The task is to find which of 13 boron-doped crystals has a maximum gap near the Fermi level of 1.24 eV, to within 0.10 eV. Calculations with PBE in VASP give the maximum gap near the Fermi level of one candidate at a time. Earlier calculations supply the distance to the site's neighbours for all candidates, and the table below lists them.

```
candidate  crystal structure                                                              defect  mean distance to neighbours (Å)
Zr3Si3N8                  R3                                           B-doped, cell of 28 atoms                            1.728
ZnGeO3                   R-3                                           B-doped, cell of 40 atoms                            1.416
GaAlP2                 P-4m2                                           B-doped, cell of 24 atoms                            2.062
Si7Ge                  P-4m2    B-doped, −3% biaxial strain in the (001) plane, cell of 32 atoms                            2.071
C                    diamond                                           B-doped, cell of 54 atoms                            1.589
Si3N4                  I-43d                                           B-doped, cell of 28 atoms                            1.614
SiO2                     I-4                                           B-doped, cell of 36 atoms                            1.463
Zn6SeS5                 P3m1                                           B-doped, cell of 36 atoms                            1.987
Zn4Te2SeS               P3m1                                           B-doped, cell of 32 atoms                            2.265
Zn2SiO4                I-42d                                           B-doped, cell of 28 atoms                            1.493
CaCN2                   R-3m                                           B-doped, cell of 32 atoms                            1.338
LiC                     Immm  B-doped, −1.5% biaxial strain in the (100) plane, cell of 32 atoms                            1.370
ZnBeO2                  P3m1                                           B-doped, cell of 36 atoms                            1.547
```

For boron-doped crystals, earlier results link a larger distance to the site's neighbours to a smaller maximum gap near the Fermi level in most cases, and the search relies on this link.

We begin with B-doped Zr3Si3N8 and obtain 1.89 eV. Too high, so we pick a crystal with a larger distance to the site's neighbours. The choice is B-doped Zn6SeS5, at 1.987 Å, which gives 1.17 eV. This meets the target of 1.24 eV, so this crystal is the one sought.